For NbAlO4 (P-4m2), the pressure is sought at which the density equals 5.03 g/cm³ within a tolerance of 0.03 g/cm³. The density is calculated with vdW-DF using SIESTA. Calculations are available only at 0, 5, 10 and 20 GPa.

The search begins at 0 GPa, where the result is 4.88 g/cm³. Because pressure raises the density, a value that is too low points to 10 GPa as the next setting. This run gives 5.17 g/cm³. The last two results, joined by a straight line, point to about 5.2 GPa. The nearest available setting is used, at 5 GPa, and gives 5.03 g/cm³. This satisfies the tolerance. The search therefore ends, having required three runs in total.